### Strain along [1-100] under uniaxial stress required for a given density of HfNbCN (R3m)

At which strain along [1-100] under uniaxial stress does HfNbCN (R3m) attain a density of 10.59 g/cm³, within 0.02 g/cm³? The question was addressed by a series of r2SCAN calculations in VASP. Only the settings -3, -1.5, 0, +1.5 and +3 % can be used for the runs.

An initial calculation at 0 % resulted in 10.76 g/cm³.

It is known that stretching a crystal usually lowers its density. Because the current value is too high, +3 % was chosen next, and it yielded 10.59 g/cm³. The target of 10.59 g/cm³ is thereby met within the tolerance, and the search was stopped.